# Finding the strain along [001] under uniaxial stress at which MnCd3O4 (Pm-3m) reaches a target mean nearest-neighbour distance

The strain along [001] under uniaxial stress is sought at which the mean nearest-neighbour distance of MnCd3O4 (Pm-3m) reaches 2.32 Å, within 0.01 Å. This is answered by calculations with PBEsol in VASP. Only the settings -4.5, -3, -1.5 and 0 % are available for runs.

The first run is made at -3 %. It gives 2.25 Å.

The present value is too low. The side to search is set by a known relation: stretching a crystal usually moves its atoms apart. Accordingly -1.5 % is used. It yields 2.29 Å.

A straight line through the last two results points to about -0.4 %. The closest available setting, 0 %, gives 2.32 Å.

The tolerance is met, so no further runs are needed.